### Computational search for a given density of states near the Fermi level in films that contain boron

The density of states near the Fermi level of 8 films that contain boron is computed candidate by candidate at the r2SCAN level in GPAW until a value of 0.61 states/eV per atom within 0.02 states/eV per atom is obtained. Earlier calculations provide the mean nearest-neighbour distance of every candidate, and these values are collected below.

```
candidate         crystal structure                     film  mean nearest-neighbour distance (Å)
MoB(001)                       Cmcm                    9.2 Å                                2.041
Ti2Al3B10(10-11)                  –  10 Å, Ti at the surface                                1.900
Al3In2B10(10-11)                  –  10 Å, In at the surface                                1.914
MoB2(11-20)                  P6/mmm                    6.0 Å                                1.931
RuB2(100)                      Pmmn                    5.7 Å                                1.850
AlMoB(001)                     Cmcm                    6.2 Å                                2.156
BaIr2B2(101)                 I4/mmm                   11.1 Å                                2.255
AlB2(11-20)                  P6/mmm                    6.0 Å                                1.901
```

The choice of candidates is guided by earlier results for films that contain boron, in which those with a larger mean nearest-neighbour distance mostly show a higher density of states near the Fermi level. The first candidate, Ti2Al3B10(10-11), yields a density of states near the Fermi level of 0.35 states/eV per atom. The value falls short of the target, so a candidate with a larger mean nearest-neighbour distance is chosen. For AlMoB(001) (2.156 Å), 0.66 states/eV per atom is obtained. The result lies above the target, and the next candidate is therefore MoB(001), whose mean nearest-neighbour distance is smaller at 2.041 Å. A value of 0.62 states/eV per atom is obtained. This crystal is therefore the one sought, and the search was ended after three runs.